Among 11 crystals of three elements, we seek one whose mean nearest-neighbour distance is 2.7012 Å, within 0.0500 Å. Calculations with r2SCAN+rVV10 in VASP check the candidates one at a time. The mean atomic mass of every candidate is already known. The table lists it.

| candidate | structure | mean atomic mass (u) |
|---|---|---|
| NaMgAs | P4/nmm | 40.74 |
| B2AsN | P-4m2 | 27.64 |
| GeSeS | P6_3mc | 61.22 |
| Sc2AlBi3 | P-6m2 | 123.97 |
| SiSn2Pb | R3m | 118.18 |
| GaB2N3 | Cmcm | 22.23 |
| K4CdAs2 | R-3m | 59.81 |
| ZrHf2Se6 | P-31m | 102.45 |
| PdPtS2 | I4_122 | 91.41 |
| BiTeI | P3m1 | 154.49 |
| LaVO4 | I4_1/amd | 42.31 |

Earlier results give a useful hint, at least for crystals of three elements. The mean atomic masses and mean nearest-neighbour distances mostly move together. So a candidate with a higher mean atomic mass likely has a larger mean nearest-neighbour distance.

First up is PdPtS2, with a mean nearest-neighbour distance of 2.3183 Å. The result is below the target. We turn to a crystal with a higher mean atomic mass: Sc2AlBi3, at 123.97 u. Its result is 2.9939 Å. Draw a straight line through the last two points. It reaches the target at a mean atomic mass of roughly 109.86 u. ZrHf2Se6, at 102.45 u, is the closest match left. It gives 2.6693 Å. The result is within the tolerance of the target value. This crystal is the answer.